The aim is to find the biaxial strain in the (0001) plane at which CuRhO2 (R-3m) has a maximum zone-centre phonon frequency without LO shift of 698.1 cm⁻¹, within 1.0 cm⁻¹. The runs use PBEsol in VASP. Runs can be made at -1.5, 0, +1.5 and +3 % only.

The first run is made at -1.5 %. The result is 677.0 cm⁻¹. A result that is too low at an extreme setting leaves settings on one side only. The search therefore continued with 0 %. This run gave 688.1 cm⁻¹. A straight line through the last two runs reaches the target at about +1.4 %. The nearest available setting is +1.5 %. It gives 695.3 cm⁻¹. The last run came closer without reaching the target. The search continues to +3 %. This yields 698.2 cm⁻¹. The value is within the tolerance of the target, so the search stopped.